### Finding the share of La replaced by Bi that gives La2ScAlO6 (I4/m) the wanted mean nearest-neighbour distance

Task: find the share of La replaced by Bi at which the mean nearest-neighbour distance of La2ScAlO6 (I4/m) reaches 2.0204 Å, within 0.0005 Å. Each trial is a PBEsol calculation in VASP 6.6.1. Runs can only be set up at the following settings: 0, 25, 50, 75 and 100 %.

The first run, at 25 %, gives 2.0261 Å.

This is too high, and a single run does not show which way to go, so a second run is made at 0 %. It gives 2.0297 Å.

The last two runs, joined by a straight line, point to about 65 %. At 75 %, the nearest setting available, the result is 2.0206 Å.

Since this is within the tolerance, no further runs are needed. In total the search took three runs.

To summarise, the next table shows all of these runs in the order they were performed.

\begin{tabular}{lr}
\hline
share replaced (\%) & mean nearest-neighbour distance (Å) \\
\hline
25 & 2.0261 \\
0 & 2.0297 \\
75 & 2.0206 \\
\hline
\end{tabular}